## Search over biaxial strain in the (100) plane for a set in-plane stress of ZrHfTiSiO8 (P2)

Search for the biaxial strain in the (100) plane that brings the in-plane stress of ZrHfTiSiO8 (P2) to −2.204 GPa, within 0.400 GPa, using LDA calculations in SIESTA. We are restricted to -2, -1, +1 and +2 %. Any other setting cannot be run.

At +2 % the result is 4.458 GPa.
As the value is too high and more stretching needs more tensile stress, the search moves to −1 %. This gives −2.226 GPa.
Inside the tolerance, so search finished. Total: two runs.